**A hunt through cadmium-doped crystals for a given substitution energy**

Can one of 10 cadmium-doped crystals reach a substitution energy of 9.9 eV? A match within 0.2 eV counts. We test candidates one after another with SevenNet-l3i5, run in SevenNet. For each candidate, the distance to the site's neighbours comes from earlier calculations. They are listed here.

```
candidate     crystal structure                             defect  mean distance to neighbours (Å)
Cr4AlGaC2                 P-6m2         Cd-doped, cell of 32 atoms                            2.811
Ta6AgAu                    Pm-3         Cd-doped, cell of 32 atoms                            2.957
NaLiN2O6                    R-3         Cd-doped, cell of 40 atoms                            2.310
AlIn3N4                   P-43m         Cd-doped, cell of 32 atoms                            2.267
Hf4AlInC2                 P-6m2         Cd-doped, cell of 32 atoms                            3.241
Ga3AlAs4                  Pm-3m         Cd-doped, cell of 32 atoms                            2.836
SiO2                     rutile         Cd-doped, cell of 48 atoms                            2.093
MgZnGe2O6                    R3         Cd-doped, cell of 40 atoms                            2.276
Al2GaInO6                    R3         Cd-doped, cell of 40 atoms                            2.303
In2Bi2Sb2Te9                  –  Cd-doped, sheet, cell of 30 atoms                            3.102
```

The choice follows a trend seen in earlier results for cadmium-doped crystals. In these crystals, the substitution energy mostly falls as the distance to the site's neighbours rises. A larger distance to the site's neighbours usually means a lower substitution energy.

1. First up is Cd-doped Ta6AgAu, with a substitution energy of -0.2 eV.
2. The result is below the target. We turn to a crystal with a smaller distance to the site's neighbours: Cd-doped SiO2, at 2.093 Å. Its result is 9.8 eV.

That is close enough to 9.9 eV. The search among the crystals ends here.